The goal is an ionisation energy of 5.712 eV, within 0.060 eV. We test 10 sheets that contain molybdenum one by one, using LDA in SIESTA 5.4.2. All geometries had been optimized with PBE+D3(BJ) before this work.

For each candidate, the band gap is known from earlier calculations. The values are as follows.

```
candidate          form  band gap (eV)
Mo2SeS3    single layer          1.715
WMoO4      single layer          1.107
Mo3Se2S4   single layer          1.702
WMoS4      single layer          1.827
WMoSe4         4 layers          0.909
W3MoS8     single layer          1.867
MoSeS          4 layers          0.627
WMoTe2Se2  single layer          1.344
MoSe2      single layer          1.568
ZrMo2O8    single layer          3.118
```

For sheets that contain molybdenum, band gap and ionisation energy mostly rise together in earlier results. A larger band gap therefore suggests a higher ionisation energy. First, Mo2SeS3: the ionisation energy is 5.966 eV. Since the value is too high, we try MoSe2. Its band gap of 1.568 eV is smaller. The result is 5.740 eV. This crystal matches the target of 5.712 eV. No further candidates are needed.